Which of 9 crystals of space group C2/m reaches a Young's modulus of 303 GPa, to within 10 GPa? Candidates are calculated in turn with PET-OMAD-S in UPET. The following table collects the formation energy of each candidate from earlier calculations.

| candidate | formation energy (eV/atom) |
|---|---|
| Ge4SnSe4S | -0.27 |
| Ta2NbW2C5 | -0.33 |
| SrCaMg4Sb4 | -0.75 |
| YAl2InN4 | -0.98 |
| Zr4ZnPt | -0.46 |
| NaTlSb2Te4 | -0.32 |
| Ta2Nb2VN5 | -1.15 |
| Ti7NbN8 | -1.87 |
| YAl2GaN4 | -1.07 |

For crystals of space group C2/m, earlier results link a higher formation energy with a lower Young's modulus in most cases, which indicates where to look next.

Calculation starts with Ge4SnSe4S, whose Young's modulus comes out at 78 GPa. A value that is too low calls for a lower formation energy, so YAl2GaN4, whose formation energy is -1.07 eV/atom, is calculated next, giving 304 GPa. This crystal is the one sought, which ends the search after two runs.